Among 10 films with (11-20) faces that contain oxygen, the workflow seeks one with an electron affinity within 0.100 eV of 1.671 eV, calculating the electron affinity with PBE+D3 in CP2K 2026.2 for one candidate at a time. Before these calculations, each structure was relaxed with PBE.

Earlier calculations give the band gap of each candidate:

```
candidate         crystal structure                   film  band gap (eV)
MgZn3O4(11-20)                 P3m1                  8.2 Å          1.647
InCuO2(11-20)                  R-3m                  5.0 Å          0.232
LaLuO3(11-20)                  P3m1                  3.8 Å          2.896
Al2O3(11-20)                   R-3c                  7.2 Å          3.137
ZnGeO3(11-20)                   R3c                 10.2 Å          1.070
ZnAlInO4(11-20)                 R3m                  6.6 Å          1.718
AlInO3(11-20)                   R3c                  7.8 Å          1.692
Zn6Cd2S7O(11-20)                  –  8 Å, O at the surface          1.942
RbLaO2(11-20)                  R-3m                  3.8 Å          2.166
La2SO2(11-20)                 P-3m1                  8.1 Å          2.479
```

Among films with (11-20) faces that contain oxygen, earlier results show that a larger band gap mostly goes with a smaller electron affinity. This guides the choice of candidates.

1. The first candidate is ZnGeO3(11-20), with an electron affinity of 5.940 eV.
2. Since the value is too high, the next candidate is LaLuO3(11-20), whose band gap is larger (2.896 eV). Result: 1.539 eV.
3. To raise the result, La2SO2(11-20) is tried, with a smaller band gap of 2.479 eV. It gives 1.609 eV.

The crystal therefore meets the target 1.671 eV, which completes the search.